Using PBE+D3 in CP2K 2026.2, I calculate the band gap of one candidate at a time, looking among 15 crystals with the zinc-blende structure for a value of 6.0 eV within 0.1 eV. The table shows the mean atomic mass, which is known for all candidates.

| candidate | mean atomic mass (u) |
|---|---|
| GaBi | 139.35 |
| InSb | 118.29 |
| InAs | 94.87 |
| AgBr | 93.89 |
| InN | 64.41 |
| ZnO | 40.69 |
| LaAs | 106.92 |
| LiCl | 21.20 |
| AlSb | 74.37 |
| BSb | 66.28 |
| GaN | 41.87 |
| BiTe | 168.29 |
| HgSe | 139.78 |
| HgS | 116.33 |
| ZnSe | 72.18 |

For crystals with the zinc-blende structure, earlier results show mean atomic mass and band gap mostly moving in opposite directions: a higher mean atomic mass usually means a smaller band gap. I pick candidates accordingly. Starting with HgSe, I obtain 0.0 eV. Since the value falls short, I move to a lower mean atomic mass and choose ZnO (40.69 u). The result is 0.6 eV. That is too low, so I turn to a crystal with a lower mean atomic mass: LiCl, at 21.20 u. It gives 6.0 eV. The result is close enough to 6.0 eV. I take this crystal as the answer.